## Screening crystals that contain hafnium for a target band gap

Which of 15 crystals that contain hafnium has a band gap of 4.13 eV, to within 0.20 eV? To answer this, the band gap is calculated for one candidate at a time, with RPBE in SIESTA 5.4.2. Previous calculations provide the mean nearest-neighbour distance of each candidate, and the table below gathers them together.

```
candidate,structure,mean nearest-neighbour distance (Å)
Hf2Ti2C3N,R-3m,2.238
HfP,P6_3/mmc,2.608
ZrHfTi3N5,Imm2,2.188
Lu2HfSiO7,Cm,1.869
HfTiVN3,P3m1,2.156
HfCu,CsCl type,2.825
KHf2BiO6,Amm2,2.170
Hf2Sn3O10,R-3m,2.223
HfTi3O8,Immm,1.984
Hf2SnO6,C222,1.959
SrHfSb6,Cm,3.010
HfNiSi,half-Heusler,2.524
ZrHfAsC,P3m1,2.464
HfNi2SnO6,R3,2.078
MgHfZn3O6,R3m,2.042
```

Earlier results for crystals that contain hafnium show that those with a larger mean nearest-neighbour distance mostly have a smaller band gap. This guides the choice of the next candidate. Starting with HfP, we obtain a band gap of 0.00 eV. As the result lies below the target, the next choice is Lu2HfSiO7, with a smaller mean nearest-neighbour distance of 1.869 Å. It gives 4.61 eV. From the last two results, a straight line suggests a mean nearest-neighbour distance of about 1.946 Å. The remaining candidate closest to this is Hf2SnO6 (1.959 Å), giving 3.45 eV. This brings the search to a close after three runs. The target was 4.13 eV, and the results indicate that the wanted crystal should have a mean nearest-neighbour distance between 1.869 Å and 1.959 Å. Since no untried candidate lies between these values, nothing further is computed. The best approach came from Lu2HfSiO7, at 4.61 eV.